The task: find the pressure at which In2Ge2O7 (Fd-3m) has an electronic permittivity of 4.61, to within 0.01. We compute with PBEsol in VASP 6.6.1. Runs are possible at 0, 2, 4 and 6 GPa, and at no other setting.

The search begins at 4 GPa, which gives 4.66.

That is too high, and one run does not show which way to go, so we try 6 GPa. It gives 4.61.

That is close enough to the target 4.61, and the search ends. It takes two runs in total.